The task is to find which of 15 crystals that contain zinc has a band gap of 6.808 eV, within 0.200 eV. The band gap is computed with GLLB-SC in GPAW 26.7.0, one candidate at a time. Keep in mind that the geometries come from an earlier relaxation with PBEsol.

The candidates and their known mean atomic mass are listed below.

| candidate | structure | mean atomic mass (u) |
|---|---|---|
| MgZn3O4 | P3m1 | 36 |
| Zn3SeS2 | Imm2 | 57 |
| Zn4TeSe3 | P3m1 | 78 |
| Zn2Be2Te2SeS | P3m1 | 64 |
| ZnGa2O4 | spinel | 38 |
| MgZnAl3GaO8 | R3m | 26 |
| ZnGa2Se4 | Aem2 | 74 |
| ZnSiS3 | Cc | 38 |
| ZnCdHgTe3 | Imm2 | 127 |
| ZnCdSiTe4 | I-4 | 102 |
| Zn2CdHgTe2Se2 | Pmm2 | 107 |
| NaZnSiHO4 | P2_12_12_1 | 23 |
| Zn2SeS | P-4m2 | 60 |
| ZnCd3Se4 | Cm | 90 |
| Zn5CdTe2S4 | Cm | 69 |

Among crystals that contain zinc, a higher mean atomic mass has mostly gone with a smaller band gap in earlier results, and this guides which candidate to try next. Starting with ZnSiS3, we obtain 4.431 eV. Since the value is too low, the next choice is NaZnSiHO4, whose mean atomic mass of 23 u is lower. It yields 6.696 eV. This is close enough to the target, and the search among the candidates ends here after two runs.